Screening crystals that contain cadmium for a target effective electron mass

Which of 12 crystals that contain cadmium has an effective electron mass of 0.195 mₑ, within 0.020 mₑ? The effective electron mass is calculated with PBEsol in VASP, one candidate at a time.

The band gap of each candidate is known from earlier calculations:

```
candidate,structure,band gap (eV)
Mg3Cd2O5,Immm,1.367
MgCdTeSe,Pmm2,1.149
Zn2CdS3,P3m1,1.408
CaZnCdO3,P3m1,0.578
Al3InCd2O8,Cm,1.202
MgAlGa3CdSe8,R3m,0.558
Sc2Cd3SnO8,Cm,1.027
Na4MgCdCl8,P2/m,3.983
MgCdSn2O6,Pmn2_1,1.561
Be3CdSe3S,R3m,2.522
Mg2Zn3CdSe6,P3m1,1.037
Mg2CdGe3O6,Cm,1.321
```

Among crystals that contain cadmium, those with a larger band gap have mostly had a larger effective electron mass in earlier results, and the choice of candidates follows this. Starting with Be3CdSe3S gives 0.781 mₑ. Too high, hence a smaller band gap. MgAlGa3CdSe8, at 0.558 eV, gives 0.076 mₑ. A linear estimate from the last two results places the target near a band gap of 0.890 eV. The closest remaining candidate is Sc2Cd3SnO8, at 1.027 eV, giving 0.296 mₑ. Too high. Next is CaZnCdO3, whose band gap is smaller at 0.578 eV, giving 0.202 mₑ. With the result inside the tolerance of the target, this crystal is the one sought. The search took four runs.